We look among 9 antimony-doped crystals for one whose maximum gap near the Fermi level equals 0.66 eV to within 0.05 eV. Each candidate in turn receives a PBEsol calculation in the unnamed code. For each candidate, the distance to the site's neighbours is already known from previous calculations. The table collects these values.

```
candidate     crystal structure                             defect  mean distance to neighbours (Å)
Al2Ga3As5                   R3m         Sb-doped, cell of 40 atoms                           2.5817
Mg2Cd3Te3Se2                 Cm         Sb-doped, cell of 30 atoms                           2.7568
MgSiN2                   Pna2_1         Sb-doped, cell of 32 atoms                           2.3991
WMoSe4                        –  Sb-doped, sheet, cell of 36 atoms                           2.7591
YScSi2O7                     C2         Sb-doped, cell of 33 atoms                           1.9577
GeSe                          –  Sb-doped, sheet, cell of 32 atoms                           2.8118
Pb2TeSe                     P-1         Sb-doped, cell of 32 atoms                           3.1175
NaCrSe2                    R-3m         Sb-doped, cell of 28 atoms                           2.6627
Al2SiGeO7                    Cm         Sb-doped, cell of 44 atoms                           1.9480
```

The choice of the next candidate follows a trend seen in earlier results for antimony-doped crystals: a larger distance to the site's neighbours mostly comes with a smaller maximum gap near the Fermi level. The search starts with Sb-doped YScSi2O7. Its maximum gap near the Fermi level is 2.18 eV. This result is too high, so we turn to a crystal with a larger distance to the site's neighbours: Sb-doped GeSe, whose distance to the site's neighbours is 2.8118 Å. It gives 0.63 eV. With this crystal the search reaches its goal. It takes two runs in all.